At which share of S replaced by Te does the band gap of Li3NbS4 (P-43m) reach 1.40 eV, within 0.02 eV? Calculations with PBE in CP2K answer this. The calculations are limited to 0, 25, 50, 75 and 100 %.

Starting at 75 %, we obtain 1.46 eV.

That is too high, and one run does not show which way to go, so a second run follows at 25 %. It gives 2.20 eV.

That moved away from the target. Going the other way, to 100 %, gives 1.41 eV.

That matches 1.40 eV within tolerance, so the search stops here, after three runs.

The runs described above, in sequence:

| share replaced (%) | band gap (eV) |
|---|---|
| 75 | 1.46 |
| 25 | 2.20 |
| 100 | 1.41 |